Finding the strain along [010] under uniaxial stress that gives Al2GaInSb3As (Pm) a set mean nearest-neighbour distance

Which strain along [010] under uniaxial stress gives Al2GaInSb3As (Pm) a mean nearest-neighbour distance of 2.6173 Å, within 0.0008 Å? Runs with MACE-MPA-0 in MACE settle it. Only -2, -1, 0, +1 and +2 % are available as settings for the runs.

At +1 %, the first result is 2.6283 Å. The value so far is too high. Since stretching a crystal usually moves its atoms apart, the next setting is 0 %, which gives 2.6245 Å.

A linear estimate based on the last two runs gives about -1.9 %. The closest setting available is -2 %, with 2.6172 Å. At -2 % the result, 2.6172 Å, is close enough to 2.6173 Å. The search took three runs.